This search uses PBEsol in Quantum ESPRESSO to find out at which strain along [110] under uniaxial stress the density of NbGeSb (P4/nmm) comes to 8.606 g/cm³, within 0.010 g/cm³. Runs can be done only at -1.5, 0, +1.5 and +3 %, and at no other settings.

First up is 0 %, giving 8.515 g/cm³.

The value so far is too low. Since stretching a crystal usually lowers its density, the next run uses -1.5 %, which gives 8.601 g/cm³.

That falls within tolerance, which finishes the search in two runs.